Goal: find which of 12 crystals of space group Cmmm comes to a formation energy of -0.7492 eV/atom, within 0.0800 eV/atom. I ran PBEsol in CP2K, one candidate after another. Earlier calculations already give the mean nearest-neighbour distance for all candidates. Here they are:

\begin{tabular}{lr}
\hline
candidate & mean nearest-neighbour distance (Å) \\
\hline
AlWO4 & 1.904 \\
ZrTi2Pb3O9 & 2.105 \\
Ta3WSe8 & 2.517 \\
Al4Ni3Pt & 2.511 \\
TiWO4 & 1.967 \\
Ta3WO8 & 1.990 \\
TiGeO4 & 1.925 \\
Al4Ni3Ag & 2.533 \\
NbRuO4 & 2.002 \\
ZrGeO4 & 1.958 \\
Ca2I2O & 2.707 \\
HfGeO4 & 1.957 \\
\hline
\end{tabular}

Among crystals of space group Cmmm, a larger mean nearest-neighbour distance has mostly gone with a higher formation energy in earlier results, so I let that guide which candidate to try.

First candidate: NbRuO4, with -1.8591 eV/atom. Since the result is below the target, I picked Al4Ni3Pt, with a larger mean nearest-neighbour distance of 2.511 Å. Its result is -0.7299 eV/atom. This crystal fits the target within the tolerance, and I stopped the search after two runs.